The question is which of 10 crystals of space group P3m1 has a minimum direct gap of 0.550 eV, within 0.090 eV. The minimum direct gap is calculated for one candidate at a time with LAK in VASP.

The following table gives the mean atomic mass of each candidate, which is already known.

\begin{tabular}{lr}
\hline
candidate & mean atomic mass (u) \\
\hline
Cd6Te3Se2S & 103.9 \\
YAl2N3 & 30.8 \\
Al2InAs3 & 65.6 \\
AlGaIn2As4 & 78.3 \\
Al2InP3 & 43.6 \\
Al2InN3 & 35.1 \\
Y3Al2BN6 & 34.6 \\
Al2InSb3 & 89.0 \\
Al5BP6 & 27.6 \\
HfSiC2 & 57.6 \\
\hline
\end{tabular}

Among crystals of space group P3m1, a higher mean atomic mass has mostly gone with a smaller minimum direct gap in earlier results. The choice of candidates follows this trend.

1. For Y3Al2BN6, the first candidate, the minimum direct gap comes out as 2.304 eV.
2. With the result too high, Al2InSb3 is chosen for its higher mean atomic mass of 89.0 u. It yields 0.990 eV.
3. The value lies above the target, so the search turns to a higher mean atomic mass and takes Cd6Te3Se2S, at 103.9 u. This gives 0.578 eV.

Its value matches the target of 0.550 eV within the tolerance, so the search ends here.